## Tuning the band gap of Zn2CdHgS4 (P3m1) by biaxial strain in the (0001) plane

Aim: find the biaxial strain in the (0001) plane at which Zn2CdHgS4 (P3m1) has a band gap of 0.65 eV (tolerance 0.01 eV). Method: PBE+D3, run in GPAW 26.7.0. Before these runs the structures were relaxed with a different method, r2SCAN. Possible settings for the runs: -2, -1, 0, +1 and +2 % only.

The first calculation, at 0 %, comes out at 0.71 eV.

Since the value is too high and one run cannot show the trend, a run at +2 % follows. It gives 0.74 eV.

The value moved the wrong way. Switched to the opposite side, −2 %, which gives 0.65 eV.

Inside the tolerance, so search finished. Total: three runs.